Setting the biaxial strain in the (0001) plane to match a wanted strain normal to the plane for Hg2SeS (P3m1)

The question here is at which biaxial strain in the (0001) plane the strain normal to the plane of Hg2SeS (P3m1) reaches 1.57 %, within 0.20 %. We answer it with PBEsol calculations in GPAW 26.7.0. The set of settings that can be run is fixed to -2.4, -1.2, +1.2 and +2.4 %.

The first run, at +2.4 %, gives -2.14 %. The result so far is too low. Since a crystal that is stretched in a plane usually gets thinner across it, the next run moves to +1.2 %, which gives -1.09 %. From the last two runs, a linear estimate lands at about -1.8 %. The closest setting we have is -2.4 %. There the value is 2.29 %. Going by a straight line through the two latest results, the target should be at roughly -1.6 %. So we take -1.2 %, the nearest available, and obtain 1.12 %. No available setting meets the target. Neighbouring settings -2.4 % and -1.2 % bracket 1.57 %, yet both results fall outside the tolerance. Of the two, -1.2 % comes closest at 1.12 %, and linear interpolation puts the target near -1.7 %.

The runs described above are collected below in the order they were made.

```
strain (%),normal strain (%)
2.4,-2.14
1.2,-1.09
-2.4,2.29
-1.2,1.12
```